This memo tracks a search over 8 crystals of four elements. Target effective electron mass: 0.28 mₑ, within 0.02 mₑ. Runs use PW91 in SIESTA 5.4.2, one crystal at a time. All geometries come from a prior relaxation with PBEsol.

From earlier calculations, the band gap of every candidate is known. It is listed below.

```
candidate   structure  band gap (eV)
TaNbAl2O8          Cm           3.59
Ga5SbAs2P2      I-4m2           0.55
YScAlN3          I4mm           0.34
AlGaB2N4         Amm2           3.18
AlGa4AsP4        Imm2           1.52
BaHg2Si2S7         Pc           2.15
MgCd3Sn2O8         Pm           0.97
BaSrTi2O6        Amm2           1.98
```

The choice follows a trend seen in earlier results. For crystals of four elements, those with a larger band gap mostly have a larger effective electron mass.

The first run is on BaSrTi2O6. It gives 0.63 mₑ. Too high, so we look for a smaller band gap. MgCd3Sn2O8 has 0.97 eV. It gives 0.18 mₑ. A linear estimate puts the target at about 1.19 eV in band gap. The nearest candidate left is AlGa4AsP4, with 1.52 eV. Result: 0.32 mₑ. The search ends here without a match. The expected band gap lies between 0.97 eV and 1.52 eV. This follows from the data collected and the rule used to pick candidates. The untried candidates all lie outside this range. AlGa4AsP4 came closest, with 0.32 mₑ.